At which biaxial strain in the (010) plane does the density of ZrHfO4 (P2_1) reach 7.96 g/cm³, within 0.02 g/cm³? This is answered with PBEsol calculations in VASP 6.6.1. Calculations can be carried out only at the following settings: 0, +1.2, +2.4 and +3.6 %.

At 0 %, the first run gives 8.06 g/cm³.

It is known that stretching a crystal usually lowers its density. With the current value too high, the search moves to +1.2 %, and the run returns 7.95 g/cm³.

Here the result falls within the tolerance, which concludes the search.